# A wanted defect formation energy within a set of sulfur vacancies

The task is to find, among 13 sulfur vacancies, one whose defect formation energy is 2.076 eV to within 0.090 eV. Each candidate is calculated in turn with PET-OMat-S+D3(BJ) in UPET 0.3.1. Before starting, it helps to look at what is already known. The maximum shift of a host atom of each candidate has been calculated before and is given below.

```
candidate,crystal structure,defect,max. shift of a host atom (Å)
AgHgAsS3,Cc,"S vacancy (next to 2 Ag, 1 As and 1 Hg), cell of 35 atoms",1.1
GaS,R-3m,"S vacancy, +2.4% biaxial strain in the (0001) plane, cell of 51 atoms",0.3
W4SeS7,Pm,"S vacancy (site 1 of 7), cell of 23 atoms",0.0
W2Mo2SeS7,P3m1,"S vacancy (site 2 of 7), cell of 35 atoms",0.1
Mo2SeS3,P-3m1,"S vacancy (site 1 of 3), cell of 35 atoms",0.1
Cd5HgS6,Cm,"S vacancy (site 3 of 6), cell of 23 atoms",0.6
TiS2,Fd-3m,"S vacancy, cell of 23 atoms",0.3
SnS2,CdI2 type,"S vacancy, −1.2% biaxial strain in the (0001) plane, cell of 26 atoms",0.8
WMo3SeS7,Cm,"S vacancy (site 6 of 7), cell of 23 atoms",0.0
ZrSn4S10,P-3m1,"S vacancy (site 3 of 5), cell of 44 atoms",0.7
Zn5CdS6,P3m1,"S vacancy (site 2 of 6), cell of 47 atoms",0.6
ZnS,R3m,"S vacancy (site 4 of 7), cell of 41 atoms",0.6
HfSeS,P-3m1,"S vacancy, cell of 23 atoms",0.1
```

For sulfur vacancies, earlier results give a useful rule: the maximum shift of a host atom and the defect formation energy mostly move in opposite directions, so a larger maximum shift of a host atom points to a lower defect formation energy. We let this guide the search.

We start with the S vacancy in Cd5HgS6. Its defect formation energy is 2.782 eV. To bring the result down, we pick a crystal with a larger maximum shift of a host atom, namely the S vacancy in SnS2 at 0.8 Å. The calculation gives 2.040 eV. So this crystal fits the target within the tolerance, and we stop here.